### Screening crystals of space group Cmcm for a given volume per atom

Among 11 crystals of space group Cmcm, which one comes to a volume per atom of 15.67 Å³, within 0.20 Å³? To find out, PBE+U calculations are run in VASP, one crystal at a time. Each candidate's mean atomic mass is known beforehand:

```
candidate    mean atomic mass (u)
VTlCdF7                      50.1
GdFe2BC                      58.4
CrAg4O4                      60.8
MgVMnO4                      27.7
GdZn10Ru2                    77.9
Na4CoSbO5                    32.1
EuRu2BP                      79.2
VMn2BiO6                     46.6
BaVSi2O7                     32.4
Gd3AlFe2Ge2                  94.5
CsZrNiF7                     41.6
```

In previous results for crystals of space group Cmcm, the volume per atom is mostly larger when the mean atomic mass is higher. That trend guides which candidate to try. For VMn2BiO6, the first candidate, the result is 15.02 Å³. Since the value lies below the target, we take VTlCdF7, whose mean atomic mass is higher at 50.1 u. Its result is 15.54 Å³. That matches the target 15.67 Å³ within the tolerance, and the search ends after two runs.